**Selecting among crystals of 5 elements by formation energy**

The runs below search 12 crystals of 5 elements for one with a formation energy of -0.239 eV/atom, within 0.020 eV/atom. Candidates are taken in turn, and each is calculated with rev-vdW-DF2 in Quantum ESPRESSO.

The known mean atomic masses of the candidates are given in the table that follows.

| candidate | structure | mean atomic mass (u) |
|---|---|---|
| Bi4Sb4TeSe5S6 | Pm | 102 |
| Mg2Pb2Te2SeS | P4mm | 104 |
| W3MoTeSe2S5 | Pm | 91 |
| Pd2Pt2TeSe6S | P1 | 103 |
| W2Mo2Te6SeS | Cm | 120 |
| NbW2Mo3Se6S6 | P-62m | 79 |
| Hf2W2Te6SeS | Pm | 133 |
| WMo3Te6SeS | Pm | 112 |
| BaCSNCl | P2_1/m | 46 |
| Mg2Zn2Te2SeS | P4mm | 68 |
| ReMo3Te2SeS5 | Pm | 81 |
| WMoTe2SeS | P3m1 | 108 |

In earlier results for crystals of 5 elements, a higher formation energy mostly appears together with a higher mean atomic mass, and the search used this relation to decide which candidates to calculate.

A first calculation, for ReMo3Te2SeS5, returns -0.613 eV/atom. To bring the value up, the search turns to WMo3Te6SeS, which has a higher mean atomic mass of 112 u. Its result is -0.316 eV/atom. From a straight line through the previous two points, the target should correspond to a mean atomic mass of about 120 u. The candidate nearest to this is W2Mo2Te6SeS, with 120 u, which gives -0.256 eV/atom. With this the search ended, since this crystal meets the target of -0.239 eV/atom, after three runs in total.